# Searching crystals that contain beryllium for a chosen band gap

Using r2SCAN+rVV10 in the unnamed plane-wave code, we will calculate the band gap of 16 crystals that contain beryllium one by one until we find one at 2.8 eV, allowing a deviation of 0.3 eV.

From earlier calculations we already know the volume per atom of each candidate. The table lists them.

```
candidate	structure	volume per atom (Å³)
BeO	P4_2/mnm	7.08
ZnBe3Se3S	R3m	17.62
Mg3BeC8	Immm	11.84
Be3CoO4	I-42m	7.90
ZnBe3Te2SeS	Cm	20.22
BeCdTeSe	P3m1	25.23
BeC2	rutile	9.61
La2BeSb2Se	P-6m2	35.75
La2BeSb2S	P-6m2	34.27
BePbS2	I4/mcm	19.05
Be3CdO4	I-42m	8.67
MgBe3C8	Immm	10.33
MgBeC4	Cmmm	11.20
ZnBe3TeSe2S	Cm	18.92
MgBe3O4	I-42m	7.89
BeNi	CsCl type	8.62
```

Since earlier results for crystals that contain beryllium show that a larger volume per atom mostly comes with a smaller band gap, the volume per atom gives us a hint about where to look.

As a first try, BeO gives 8.1 eV. That is too high, so next is a crystal with a larger volume per atom: BeCdTeSe, at 25.23 Å³. It gives 1.7 eV. Next, we draw a straight line through the last two results. It meets the target near a volume per atom of 22.11 Å³, so we take ZnBe3Te2SeS, the closest remaining candidate at 20.22 Å³, and get 1.9 eV. That falls short, so the next candidate is ZnBe3Se3S, with a smaller volume per atom of 17.62 Å³. Its result is 3.0 eV. This crystal matches the target, which ends the search after four runs.